**Searching among silicon-doped crystals that contain phosphorus for a crystal with a chosen substitution energy**

Which of 13 silicon-doped crystals that contain phosphorus has a substitution energy of 1.143 eV, to within 0.090 eV? The substitution energy is calculated for one candidate after another with MACE-MPA-0 in MACE 0.3.16.

Listed here is change in volume per atom for the candidates, as found in earlier calculations.

```
candidate,crystal structure,defect,change in volume (%)
AlGa3P4,P-43m,"Si-doped, cell of 32 atoms",-0.865
Ga2PN,P3m1,"Si-doped, cell of 32 atoms",4.962
Ga2AsP,P-4m2,"Si-doped, cell of 32 atoms",0.553
Ga4PN3,P-43m,"Si-doped, cell of 32 atoms",3.223
Ca2Be4As3P,Cm,"Si-doped, cell of 50 atoms",-0.077
Al3P2N,C222,"Si-doped, cell of 24 atoms",6.677
Ga3PN2,P3m1,"Si-doped, cell of 36 atoms",-0.288
NaPN2,I-42d,"Si-doped, cell of 32 atoms",2.097
Al3GaPN3,P3m1,"Si-doped, cell of 32 atoms",0.056
Li4Zn4As3P,P-43m,"Si-doped, cell of 48 atoms",0.666
Al2InAsP2,P3m1,"Si-doped, cell of 24 atoms",1.251
Y2PCl3,P4/mmm,"Si-doped, cell of 24 atoms",0.876
In4SbP3,P-43m,"Si-doped, cell of 32 atoms",-1.595
```

Among silicon-doped crystals that contain phosphorus, a larger change in volume per atom has mostly gone with a higher substitution energy in earlier results, and the choice here follows this.

Starting with Si-doped Li4Zn4As3P, the calculation gives 1.520 eV. Since the result is too high, Si-doped Al3GaPN3 is chosen next for its smaller change in volume per atom of 0.056 %, and it gives 0.738 eV. From the last two results, a straight line points to a change in volume per atom of about 0.372 %. Closest to that is Si-doped Ga2AsP, with 0.553 %, which gives 1.170 eV. This crystal is the one that was looked for, and the search ends here.